**Lattice parameter c of FePd (R-3m) as a function of share of Pd replaced by Ag**

Calculations with EAM in LAMMPS are used to find the share of Pd replaced by Ag at which the lattice parameter c of FePd (R-3m) comes to 12.925 Å, allowing a deviation of 0.005 Å. Calculations can be performed only at the following settings: 0, 6.25, 12.5 and 25 %.

A first calculation at 12.5 % yields 12.970 Å.

The value exceeds the target. One run alone does not indicate the direction of change, so a further run follows at 0 %, giving 12.926 Å.

This result agrees with the target of 12.925 Å within the tolerance, and the search ends after two runs.